The question is at which uniaxial strain along x the volume per atom of Zr (hcp) comes to 22.24 Å³, within 0.04 Å³. The runs use LDA in the unnamed code. Only the settings -3, -2.5, -2, -1.5, -1, 0, +0.5, +1, +1.5, +2, +2.5 and +3 % can be computed.

The first run, at 0 %, gives 21.80 Å³. The value so far is too low. Since stretching a crystal usually gives it more volume, the next setting is +1.5 %. It gives 22.12 Å³. The last two runs define a straight line. It meets the target near +2.06 %. The closest setting is +2 %, which gives 22.23 Å³. The target 22.24 Å³ is met within the tolerance. The search ends here.